Among 8 crystals of space group R3m, I want one whose band gap is 0.44 eV, within 0.06 eV. I run revPBE+D3(BJ) in VASP, one candidate after another. All structures had been relaxed with PBE first. The mean atomic mass of each candidate is already known:

```
candidate,mean atomic mass (u)
MgCdSeS,62
AlInAs2,73
Ge3Sn,84
Cd5Hg3SeS7,92
AlBAs2,47
Zn2SeS,60
GaAlAs2,62
In2SbP,96
```

I rely on a trend seen in earlier results for crystals of space group R3m: a higher mean atomic mass usually means a smaller band gap. The first calculation, for Ge3Sn, gives 0.00 eV. Below target. The next choice is MgCdSeS, with a lower mean atomic mass of 62 u, giving 1.75 eV. A linear estimate gives a mean atomic mass of about 78 u. Among the remaining candidates, AlInAs2 is closest with 73 u. It gives 0.47 eV. This crystal meets the target. Done after three runs.